We searched 12 films that contain niobium for a density of states near the Fermi level of 0.203 states/eV per atom (tolerance 0.030 states/eV per atom), calculating one candidate after another with r2SCAN in VASP 6.6.1.

The table gives the mean nearest-neighbour distance of each candidate, taken from earlier calculations.

| candidate | crystal structure | film | mean nearest-neighbour distance (Å) |
|---|---|---|---|
| TiNbO4(100) | I-4m2 | 5.9 Å | 1.90 |
| Ta2NbC3(10-10) | P-3m1 | 10.9 Å | 2.12 |
| Nb3MoCN2(100) | I4mm | 8.7 Å | 2.12 |
| NbWSi4(100) | Cmmm | 6.9 Å | 2.56 |
| NbO2(100) | C2/m | 12.2 Å | 1.92 |
| NbRh(110) | P4/mmm | 4.0 Å | 2.66 |
| TiNbCu2(110) | P4mm | 4.4 Å | 2.55 |
| TiNbSi2Ge2(100) | C2 | 4.3 Å | 2.51 |
| ZrNbC2(11-20) | R-3m | 6.4 Å | 2.11 |
| TaNbP2(010) | Pmm2 | 8.3 Å | 2.46 |
| HfNbC2(11-20) | P-6m2 | 9.6 Å | 2.18 |
| HfNb2MoC4(010) | C2/m | 7.9 Å | 2.12 |

Among earlier results for films that contain niobium, those with a larger mean nearest-neighbour distance mostly have a higher density of states near the Fermi level, which guides the choice here.

1. We began with NbWSi4(100), which gives 0.770 states/eV per atom.
2. Above the target, hence a smaller mean nearest-neighbour distance: ZrNbC2(11-20), with 2.11 Å, gives 0.393 states/eV per atom.
3. The value is too high, so the next candidate, NbO2(100), has a smaller mean nearest-neighbour distance (1.92 Å). It yields 0.404 states/eV per atom.
4. The rule of thumb fails for NbO2(100), whose result moved away from the target. Clearly the mean nearest-neighbour distance is not the whole story, and the search continues. To bring the value down, we select TiNbO4(100), whose mean nearest-neighbour distance of 1.90 Å is smaller, and obtain 0.206 states/eV per atom.

This meets the target of 0.203 states/eV per atom, so it is the crystal in question.